NbFeSb (half-Heusler): reaching a target density by varying the pressure

Our aim is a density of 9.231 g/cm³ for NbFeSb (half-Heusler), within 0.030 g/cm³, by choosing the pressure. We find the right setting through LDA calculations done with ABINIT. Only the following settings can be computed: 0, 3, 6 and 12 GPa.

We start with 12 GPa and obtain 9.493 g/cm³. The result is too high. Physics helps with the next choice here: pressure raises the density. Following this, we move to 6 GPa, which gives 9.251 g/cm³. With this, the target of 9.231 g/cm³ is met within the tolerance, and we stop.